At what pressure does the mean nearest-neighbour distance of SrCaHf2O6 (P4/mmm) reach 2.1828 Å, to within 0.0020 Å? We answer this with calculations using PBEsol in ABINIT. Only the settings 0, 2.5, 5 and 10 GPa are open to calculation, and no values in between can be tried.

Starting at 0 GPa, we find 2.2017 Å. So far the value is too high. Physics gives a clear hint here: pressure usually brings the atoms closer together. Following that hint, we move to 2.5 GPa and obtain 2.1915 Å.

By a straight-line estimate from the two latest runs, we need about 4.6 GPa. The closest setting is 5 GPa, which gives 2.1820 Å. That is close enough to the target of 2.1828 Å, so we stop.